Adjusting the pressure to set the band gap of BaCaHf2O6 (P4/mmm)

For BaCaHf2O6 (P4/mmm), the aim was to find the pressure at which the band gap came to 3.559 eV, to within 0.007 eV. This was done by calculations with PBE, using SIESTA. Only the settings 0, 3, 6 and 9 GPa were open to calculation.

The first run, at 6 GPa, gave 3.609 eV. The value was too high. Since one run alone did not indicate the direction, a second one followed at 0 GPa, giving 3.546 eV. The runs at 0 GPa and 6 GPa enclosed the target. The next setting, 3 GPa, was taken from between them and gave 3.579 eV. The results for 0 GPa and 3 GPa, two neighbouring settings, bracketed the target of 3.559 eV without either lying within the tolerance, so no setting was found. The closest result, 3.546 eV, came from 0 GPa. A linear estimate put the crossing at about 1.2 GPa.